We wanted to find the biaxial strain in the (0001) plane at which Zn2TeSe (P3m1) had a maximum zone-centre phonon frequency without LO shift of 301.26 cm⁻¹, give or take 0.70 cm⁻¹. For that we ran Stillinger-Weber in LAMMPS. Only the settings 0, +1, +2 and +3 % are admissible for the calculations.

The first run, at 0 %, gave 314.19 cm⁻¹. That first run, at the outermost setting, gave a value that was too high. Nothing lay past it, so we went the other way to +1 %, and the result was 310.08 cm⁻¹. The linear estimate from the last two runs put the target at about +3.1 %, so we went to +3 %, the nearest available setting. That gave 301.06 cm⁻¹. This was close enough to 301.26 cm⁻¹, so no further runs were needed.